One at a time, 10 films with (100) faces that contain selenium are calculated with LDA in CP2K until one shows an ionisation energy of 5.81 eV, within 0.03 eV. The crystal structures had been relaxed with PBE before these calculations. The table below summarises the band gap of the candidates, known from earlier calculations.

| candidate | crystal structure | film | band gap (eV) |
|---|---|---|---|
| Sc2GeTe3Se(100) | Imm2 | 8.7 Å | 0.52 |
| Sn4PbSe5(100) | I4/mmm | 4.3 Å | 1.13 |
| Zn3Cd2TeSe4(100) | Imm2 | 6.3 Å | 1.41 |
| Zn4CdSe5(100) | I-4m2 | 4.1 Å | 2.12 |
| MgHg2Te2Se(100) | I-4m2 | 4.6 Å | 1.28 |
| Ga2SeS2(100) | Imm2 | 5.6 Å | 1.54 |
| Sc4Se2SO3(100) | C2 | 4.4 Å | 1.58 |
| K2CdSiSe4(100) | I-4 | 7.5 Å | 1.41 |
| In2SeS(100) | Pmn2_1 | 6.1 Å | 0.60 |
| Na3AsSe4(100) | P-42_1c | 18.6 Å | 0.54 |

Earlier results for films with (100) faces that contain selenium show that those with a larger band gap mostly have a higher ionisation energy, which guides the choice among these candidates.

Calculated first, Na3AsSe4(100) gives 5.57 eV. Too low a result calls for a larger band gap, and Sn4PbSe5(100), with 1.13 eV, gives 5.02 eV. With Sn4PbSe5(100), the result moved further from the target, against the guide, so the band gap alone does not settle the matter. The search goes on. With the result below the target, Zn4CdSe5(100) is chosen for its larger band gap of 2.12 eV. It gives 5.81 eV. Since this is within the tolerance of the target value, this crystal is the one that was looked for, found after three runs.